We seek the pressure at which AlGa2Sb3 (Imm2) has a lattice parameter c of 5.9823 Å, to within 0.0100 Å. The answer comes from PBE+D3(BJ) calculations run in CP2K 2026.2. Calculations are available only at 0, 1.5, 3, 4.5 and 6 GPa.

The search begins at 3 GPa, which yields 6.0327 Å. So far the value is too high. The relevant fact is that pressure usually shortens the lattice parameters. Accordingly, 6 GPa is tried next. Its result is 5.9450 Å. A linear estimate from the last two results points to about 4.7 GPa. The closest setting that can be used is 4.5 GPa. It yields 5.9871 Å. The target of 5.9823 Å is thus met within the tolerance. The search ends after three runs.